**Setting the volume per atom of TaIrGe (half-Heusler) by varying the biaxial strain in the (110) plane**

At which biaxial strain in the (110) plane does the volume per atom of TaIrGe (half-Heusler) come to 17.836 Å³, within 0.040 Å³? This question is answered here with PBEsol calculations in VASP. Only the settings -2, -1, 0, +1 and +2 % were available for the runs.

Starting at 0 %, the calculation returns 17.666 Å³. It is known that stretching a crystal usually gives it more volume. As the current value was too low, this pointed towards +1 %, and that run returned 17.853 Å³. This is close enough to the target of 17.836 Å³, so the search ended after two runs. If one interpolates between the runs, the value of exactly 17.836 Å³ would lie at about +0.91 %.